Task: find which of 12 crystals that contain gallium has an estimated Vickers hardness of 4.8 GPa, within 0.4 GPa. The estimated Vickers hardness is calculated for one candidate at a time, with MACE-MPA-0+D3(BJ) in MACE 0.3.16.

The table lists the bulk modulus for each candidate, from earlier calculations.

| candidate | structure | bulk modulus (GPa) |
|---|---|---|
| GaAlN2 | Pmn2_1 | 181.9 |
| Ga6As5N | P31m | 68.7 |
| Ga2AsP | R3m | 80.8 |
| GaIn5N6 | P3m1 | 125.2 |
| AlGa3In2N6 | Cm | 153.4 |
| GaIn3AsP3 | Pm | 69.9 |
| Ga2SbP | Pmc2_1 | 71.3 |
| GaAs | zinc blende | 73.8 |
| Ga5BN6 | R3 | 176.4 |
| Al3Ga3SbAs5 | Cm | 74.7 |
| AlGa4As5 | I-4m2 | 76.8 |
| Ga4InP5 | R3m | 79.8 |

Guide for the choice: among crystals that contain gallium, a higher bulk modulus has mostly come with a higher estimated Vickers hardness in earlier results. Ga2AsP is calculated first and gives 6.1 GPa. Too high. We choose Ga6As5N, with a lower bulk modulus of 68.7 GPa. It gives 4.9 GPa. The target was 4.8 GPa. This crystal meets it, so the search stops.